# Target minimum optical phonon frequency among crystals of space group C2

Candidates are taken from 8 crystals of space group C2 and calculated one by one with VASP 6.6.1 at the LDA level, until one has a minimum optical phonon frequency within 3.00 cm⁻¹ of 56.03 cm⁻¹.

Earlier calculations give the following mean nearest-neighbour distance for each candidate.

```
candidate   mean nearest-neighbour distance (Å)
Si2CO6                                     1.48
YScTa2O8                                   1.95
Si3Ge3N8                                   1.75
Si11Ge                                     2.35
Au4S3O3                                    2.11
In4SeS5                                    2.54
SiGeSe2S2                                  2.20
In2Cu2Se3S                                 2.35
```

Earlier results for crystals of space group C2 show that those with a larger mean nearest-neighbour distance mostly have a lower minimum optical phonon frequency. This guides the choice of candidates. The first candidate is In2Cu2Se3S. Its minimum optical phonon frequency is 61.40 cm⁻¹. Since the value is above the target, In4SeS5 is chosen for its larger mean nearest-neighbour distance (2.54 Å). Result: 58.55 cm⁻¹. The crystal sought has been found, after two runs.